### Adjusting strain along [0001] under uniaxial stress to reach a target mean nearest-neighbour distance in MnCdTeSe (R3m)

The question is at which strain along [0001] under uniaxial stress the mean nearest-neighbour distance of MnCdTeSe (R3m) reaches 2.6293 Å, within 0.0005 Å. We answer it with PBEsol calculations in VASP 6.6.1. Keep in mind that the calculations are available at -1, 0, +1 and +2 % and at no other settings.

A first calculation at 0 % returns 2.6221 Å. The current value is too low, and stretching a crystal usually moves its atoms apart. This points to +2 % as the next setting. The run gives 2.6296 Å. This falls inside the tolerance, so no further runs are needed. In total the search took two runs.